Screening crystals that contain gallium for a target minimum direct gap

Which of the 8 crystals that contain gallium reaches a minimum direct gap of 1.692 eV, within 0.100 eV? To answer this, HSE06@PBE calculations in GPAW are run for one candidate at a time. The crystal structures had been relaxed with r2SCAN before these calculations. The table below lists the mean atomic mass, already known, for each candidate.

| candidate | structure | mean atomic mass (u) |
|---|---|---|
| AlGa2Sb3 | Pm | 88.62 |
| Y5GaN6 | Amm2 | 49.86 |
| GaInO3 | R32 | 46.51 |
| AlGaCdTe2S2 | C2 | 75.49 |
| Ga2In2AsP3 | Pm | 67.12 |
| GaInO3 | R-3 | 46.51 |
| AlGaIn3As3P2 | Cm | 72.79 |
| Ga8As5P3 | P2 | 64.08 |

For crystals that contain gallium, earlier results point to a link: a higher mean atomic mass usually comes with a smaller minimum direct gap. The search uses this as a guide. A first calculation, for GaInO3 (R-3), yields a minimum direct gap of 3.474 eV. The value lies above the target, so the search turns to a higher mean atomic mass and takes AlGaIn3As3P2, at 72.79 u. This gives 1.123 eV. According to a straight line through the last two points, a mean atomic mass of about 66.43 u should meet the target. The closest remaining choice, Ga2In2AsP3 at 67.12 u, gives 0.959 eV. The result for Ga2In2AsP3 moved away from the target, against the rule of thumb, so the mean atomic mass is not all that counts. The search continues. With the result too low, Y5GaN6 is chosen for its lower mean atomic mass of 49.86 u. It yields 1.626 eV. This crystal is the one the search was looking for, found after four runs.